Goal: a volume per atom of 17.48 Å³ for SiO2 (Fd-3m), within 0.02 Å³, by choosing the strain along [111] under uniaxial stress. Method: MACE-MPA-0, run in MACE 0.3.16. Only the settings 0, +1.5, +3 and +4.5 % are open to us.

The search starts at 0 %, which gives 17.29 Å³. At this point the value is too low. A known fact helps here: stretching a crystal usually gives it more volume. It points the search toward +1.5 %. The value for +1.5 % is 17.41 Å³. A straight line through the last two runs reaches the target at about +2.4 %. The nearest available setting is +3 %. It gives 17.53 Å³. Consider the neighbours +1.5 % and +3 %. One result lies below 17.48 Å³, the other above. Both lie outside the tolerance. The closer of the two is +3 %, at 17.53 Å³. Drawing a straight line between them gives about +2.4 % for the target.